The search asks which of 10 point defects in crystals that contain silicon has a maximum gap near the Fermi level of 2.05 eV, within 0.06 eV. The maximum gap near the Fermi level is calculated with SCAN in VASP, one candidate at a time.

Values of the distance to the site's neighbours for all candidates, taken from earlier calculations, appear in the following table.

| candidate | crystal structure | defect | mean distance to neighbours (Å) |
|---|---|---|---|
| SnSiO4 | Cmmm | 12.5% N | 2.06 |
| SiGe2SnO8 | Imm2 | 25% B | 1.91 |
| Si5Ge | Imm2 | 20% As | 2.41 |
| Mg2Si | antifluorite | P-doped, cell of 24 atoms | 2.77 |
| Si5Sn | P3m1 | 5% Ga | 2.41 |
| SiC | Imm2 | 25% N, −3% biaxial strain in the (110) plane | 1.87 |
| SiSnC2 | P3m1 | 25% Ga | 2.05 |
| SiSn | R3m | 4.76% Al | 2.63 |
| Ti2Si3C5 | R3m | 6.67% N | 1.94 |
| SiGe | R3m | Bi-doped, cell of 42 atoms | 2.68 |

Earlier results for point defects in crystals that contain silicon show that those with a larger distance to the site's neighbours mostly have a smaller maximum gap near the Fermi level, and this guided the choice of candidates.

For Si5Sn with 5% Ga, the first crystal tried, the result is 0.23 eV. To bring the value up, the search turns to SiGe2SnO8 with 25% B, which has a smaller distance to the site's neighbours of 1.91 Å. Its result is 2.01 eV. That result matches the target of 2.05 eV, so this crystal is the one that was sought.